This memo tracks a search: for V2Se3S (P3m1), what biaxial strain in the (0001) plane brings the density of states near the Fermi level to 0.45 states/eV per atom within 0.01 states/eV per atom? Each run uses PBE+D3(BJ) in VASP 6.6.1. Keep in mind that the calculations can only be done at -2, -1, 0, +1 and +2 %.

The first run, at 0 %, gives 0.42 states/eV per atom. Since the result is too low and a single run gives no direction, we add a run at −1 %, which gives 0.45 states/eV per atom. The search ends here, since this is within the tolerance. Total: two runs.